Which pressure gives Cu3Pt (Cu3Au type) the wanted volume per atom

This search sought the pressure giving Cu3Pt (Cu3Au type) a volume per atom of 12.169 Å³, within 0.040 Å³. All runs used PBE with Quantum ESPRESSO. Runs were possible only at 0, 3, 6, 9 and 12 GPa.

At 0 GPa, the first run gave 12.906 Å³. The last value came out too high. As pressure lowers the volume per atom, the appropriate side was clear, and 3 GPa produced 12.706 Å³.

The last two results, joined by a straight line, pointed to about 11.1 GPa. The nearest setting was 12 GPa, which gave 12.153 Å³. This was within the tolerance, and the search for 12.169 Å³ ended after three runs.